# Tuning the density of MnGaNi2 (Heusler) by biaxial strain in the (111) plane

The question is at what biaxial strain in the (111) plane the density of MnGaNi2 (Heusler) reaches 8.62 g/cm³, to within 0.03 g/cm³. It is answered by calculations with PBEsol in the unnamed plane-wave code. The set-up allows 0, +1.5, +3 and +4.5 % only, so any answer has to come from one of these.

Starting at +4.5 %, the result is 8.06 g/cm³. Current result too low. Physically, stretching a crystal usually lowers its density. That points towards +1.5 %, which returns 8.44 g/cm³. Drawing a straight line through the last two points puts the target near +0.1 %. We run the nearest available setting, 0 %, and get 8.63 g/cm³. That is near enough to 8.62 g/cm³. Search finished after three runs.